The task is to determine the thickness of a film with (11-20) faces that brings the mean nearest-neighbour distance of ZrHfN2 (P-6m2) to 2.118 Å ± 0.003 Å, by calculations with PBE in Quantum ESPRESSO. Calculations are available only at 4.8, 6.3, 7.9 and 9.5 Å.

The search begins at 7.9 Å, which gives 2.171 Å. Since the value is too high and one run cannot indicate the direction, 9.5 Å is tried next and gives 2.186 Å.

Since the value moved away from the target, the direction is reversed. At 4.8 Å the result is 2.116 Å. The search ends here, after three runs. The result is within the tolerance.